# Finding the strain along [001] under uniaxial stress that gives ZrHf3O8 (Amm2) a chosen transverse strain

This search uses PBE in VASP to find the strain along [001] under uniaxial stress at which ZrHf3O8 (Amm2) reaches a transverse strain of -0.049 % within 0.010 %. Runs were not possible at arbitrary settings. We could use -1, -0.5, +0.5 and +1 % and no others.

We begin at -0.5 % and obtain 0.049 %. The result so far is too high. Since a crystal that is stretched in one direction usually shrinks across it, the next setting should lie on the side that corrects this, so we ran +0.5 %, which gave -0.047 %. This meets the target within the tolerance, and the search stops here. All together, two runs were made.